This search looks among 8 crystals of space group P-3 for one with a band gap of 2.14 eV, within 0.09 eV. Candidates are calculated one by one with PBEsol in the unnamed code. The mean nearest-neighbour distance of every candidate is known from earlier calculations. We list them below.

```
candidate	mean nearest-neighbour distance (Å)
K2TiSb2S6	2.6075
K2ZrSb2S6	2.6789
K2Ge2Pb2O7	1.9813
ThLi2N2	2.1042
K2HfSb2S6	2.6713
NiAuF6	1.9419
SrAl2Ge2O8	1.8010
SrGa2Ge2O8	1.8124
```

Among crystals of space group P-3, a larger mean nearest-neighbour distance mostly goes with a smaller band gap. This follows from earlier results and guides the search.

First, K2ZrSb2S6 is calculated. The result is 1.54 eV. This is under the target. Next is K2TiSb2S6, with a smaller mean nearest-neighbour distance of 2.6075 Å. The result is 0.80 eV. Against the rule of thumb, K2TiSb2S6 gives a value further from the target. The mean nearest-neighbour distance does not tell the whole story. We continue. Since the value is too low, we move to a smaller mean nearest-neighbour distance. The candidate is ThLi2N2 (2.1042 Å), which gives 2.11 eV. This is the crystal we were looking for. No more candidates are needed.